Si7Ge (Amm2): finding the biaxial strain in the (100) plane that gives a chosen in-plane stress

Which biaxial strain in the (100) plane puts the in-plane stress of Si7Ge (Amm2) at 2.18 GPa, within 0.20 GPa? Calculations with LDA in CP2K 2026.2 settle it. Runs are only available at -1, -0.5, +0.5 and +1 %.

First run at +0.5 %, result 1.08 GPa. Since more stretching needs more tensile stress and the value so far is too low, +1 % is the next setting to try. It gives 2.11 GPa. That is within the tolerance, so the search stops here.